Which shear strain between [0001] and [11-20] brings the minimum direct gap of BaTiO3 (R3m) to 2.82 eV, within 0.01 eV? Calculations with LDA, done in Quantum ESPRESSO, settle this. The structures used here come from a relaxation with PBE. That step came first. Only the settings 0, +1.5, +3 and +4.5 % can be computed.

Start at 0 %. The run gives 3.01 eV.

Run 1 was at an end of the available range. The value was too high. The search continues on the one remaining side. Setting +1.5 % gives 2.98 eV.

The step helped, but more is needed. At +4.5 %, the run gives 2.82 eV.

This matches 2.82 eV within the tolerance. The search stops after three runs.